Among 11 crystals of three elements, which reaches an effective hole mass of 0.242 mₑ to within 0.060 mₑ? GPAW calculations with SCAN, one candidate at a time, will tell. Before the property calculations, each structure was relaxed with PBEsol. Table: minimum direct gap of each candidate, from earlier calculations.

```
candidate  structure  minimum direct gap (eV)
InB3P4         I-42m                     0.83
Ga3In5Se8         C2                     0.96
GaBP2           P3m1                     1.40
Al3As2P         P3m1                     2.56
Al4GaP5         Imm2                     1.95
ScGaN2          P3m1                     2.73
Ga3AlAs4       I-42m                     1.10
TiSiC2           R3m                     1.66
TiSiO4          Cmmm                     1.55
ScInN2            Pm                     2.05
MgSb2O6     P4_2/mnm                     1.94
```

In earlier results for crystals of three elements, minimum direct gaps and effective hole masses mostly rise together: a larger minimum direct gap, a larger effective hole mass. The selection follows this trend.

First run: MgSb2O6, giving 1.502 mₑ. Too high, so next comes a crystal with a smaller minimum direct gap: Ga3In5Se8, at 0.96 eV. It gives 0.293 mₑ. This is the crystal that was looked for. Total: two runs.